This section records a search for the share of Si replaced by Sn at which the volume per atom of SiC (zinc blende) equals 10.4 Å³ to within 0.3 Å³. All runs used PET-OMat-S in UPET 0.3.1. I can only run the calculation at the following settings: 0, 25, 50, 75 and 100 %.

At 25 %, the first run gives 11.8 Å³. That is too high, and one run does not show which way to go, so I made a second run at 75 %. It gives 14.7 Å³. A straight line through the two latest runs points to about 1 %. The nearest available setting is 0 %, where I obtained 10.5 Å³. The result meets the target of 10.4 Å³ within the tolerance, so the search ends after three runs.